For TiNiSi2 (P4/mmm), we look for the biaxial strain in the (110) plane that brings the density to 5.38 g/cm³, to within 0.01 g/cm³, using PBEsol calculations in VASP 6.6.1. Runs can be done only at -1.5, -0.75, 0, +0.75 and +1.5 %, and at no other settings.

At 0 %, the first result is 5.43 g/cm³.

The value so far is too high. Since stretching a crystal usually lowers its density, the next run uses +0.75 %, which gives 5.38 g/cm³.

This result is within tolerance, and the search is done.